### Using share of Cd replaced by Zn to adjust the lattice parameter a of Cd5SeS4 (Imm2)

For Cd5SeS4 (Imm2), the lattice parameter a depends on the share of Cd replaced by Zn. We look for the setting that gives 3.96 Å, within 0.02 Å, using PBE in SIESTA. The choice is restricted. Runs are possible at 0, 20, 60, 80 and 100 %, and not at values in between.

The first run, at 60 %, gives 4.03 Å.

Too high. Since one run gives no direction, the next run is at 80 %, and it yields 3.97 Å.

This is within the tolerance of the target, so the search ends after two runs.